**HgS (P3_121): matching a target lattice parameter a by varying the pressure**

We searched for the pressure that gave HgS (P3_121) a lattice parameter a of 3.81 Å, within 0.01 Å. The calculations used PBEsol in GPAW. The answer had to come from runs at 0, 1, 2 and 4 GPa. Those were the only settings allowed.

The first run was at 0 GPa. It gave 3.87 Å. So far the result was too high. It is known that pressure usually shortens the lattice parameters. That pointed to 2 GPa as the next setting. The run gave 3.84 Å. A linear estimate put the target at about 4.0 GPa. The next run used 4 GPa, the nearest setting. Result: 3.81 Å. That met the tolerance. The search was over after three runs.